Among 12 crystals that contain calcium, the crystal with an elastic constant C11 of 110.00 GPa, within 8.00 GPa, was searched for by calculating candidates individually with LDA in VASP.

Values of formation energy for each candidate, taken from earlier calculations, are listed below.

```
candidate,formation energy (eV/atom)
Sr2CaF6 (P-3m1),-4.21
CaLi2 (cubic Laves),-0.01
CaTe (rock salt),-1.71
Ca2ZrPbO6 (P4/mmm),-2.67
CaTl (CsCl type),-0.57
SrCaO2 (R-3m),-3.23
BaCaCl2F2 (P4mm),-3.47
BaCa2Bi2 (P-3m1),-0.97
CaClF (P4/nmm),-3.48
CaHg (CsCl type),-0.68
CaBe2As2 (P-3m1),-0.67
SrCaTi2O6 (Fm-3m),-3.56
```

Earlier data for crystals that contain calcium suggest that the formation energy and the elastic constant C11 vary in opposite directions: where the formation energy is higher, the elastic constant C11 is mostly lower. The choice of candidates followed this pattern.

1. The search started with CaTl, yielding 60.26 GPa.
2. Since the value was too low, CaTe was calculated next, its formation energy of -1.71 eV/atom being lower. The result was 104.77 GPa.

This crystal thus satisfies the target of 110.00 GPa and concludes the search.